I search for the pressure that brings the mean nearest-neighbour distance of MgZnO2 (P-4m2) to 1.9374 Å ± 0.0030 Å, calculating with PBEsol in VASP. Runs are available at 0, 4, 8 and 12 GPa and at no other settings.

Starting at 0 GPa, I get 1.9710 Å. So far the result is too high. Because pressure usually brings the atoms closer together, the next run used 4 GPa. It gives 1.9521 Å.

The linear estimate from the last two runs is about 7.1 GPa. I run the closest setting, 8 GPa, and get 1.9354 Å. This result lies within the tolerance of the target, and I stop after three runs.